# Share of La replaced by Ce and the lattice parameter a of LaIr3 (R-3m)

The runs below seek the share of La replaced by Ce at which LaIr3 (R-3m) has a lattice parameter a of 5.3160 Å, within 0.0040 Å. All of them were carried out with PBEsol in GPAW. Calculations in this data set can be run only at 0, 33.3, 66.7 and 100 %, and no intermediate settings are available.

The initial run is made at 66.7 % and gives 5.2799 Å.

The value is below the target. Since one run alone does not tell in which direction to go, a second one follows at 33.3 %, giving 5.3169 Å. This is within the tolerance of the target, so the search ended here after two runs.